Which of 13 crystals of three elements has a maximum zone-centre phonon frequency without LO shift of 419.7 cm⁻¹, within 30.0 cm⁻¹? The maximum zone-centre phonon frequency without LO shift is calculated for one candidate at a time, with PET-OMat-S in UPET 0.3.1. The table below lists the mean nearest-neighbour distance of every candidate, taken from earlier calculations.

```
candidate,structure,mean nearest-neighbour distance (Å)
AlSnTe2,P4/mmm,3.08
Sc2GaH9,P-3m1,1.81
Ga6CuPt,P-6m2,2.62
Si2Sn3C3,P3m1,2.08
WMo3N4,C2/m,2.18
Mo3Si4Ge2,C2/m,2.61
TaW2Si6,Fmmm,2.64
La6AlPb,P4/mmm,3.52
ScMoC2,P6_3/mmc,2.20
RbLiS2,P3m1,2.63
CoRe2Si,F-43m,2.60
MnFe2Ni,P4mm,2.44
Co2AgIr,P3m1,2.53
```

In earlier results for crystals of three elements, the mean nearest-neighbour distance and the maximum zone-centre phonon frequency without LO shift mostly move in opposite directions: a larger mean nearest-neighbour distance goes with a lower maximum zone-centre phonon frequency without LO shift. This is used to select the next candidate.

1. The first candidate is Sc2GaH9, and its maximum zone-centre phonon frequency without LO shift comes out as 1845.6 cm⁻¹.
2. The result exceeds the target. The next candidate therefore has a larger mean nearest-neighbour distance: AlSnTe2 (3.08 Å), which gives 91.7 cm⁻¹.
3. A linear estimate from the last two results suggests a mean nearest-neighbour distance of about 2.84 Å. The closest remaining candidate is TaW2Si6, at 2.64 Å, which yields 405.4 cm⁻¹.

With this value the target of 419.7 cm⁻¹ is met within the tolerance, and this crystal is taken as the one sought.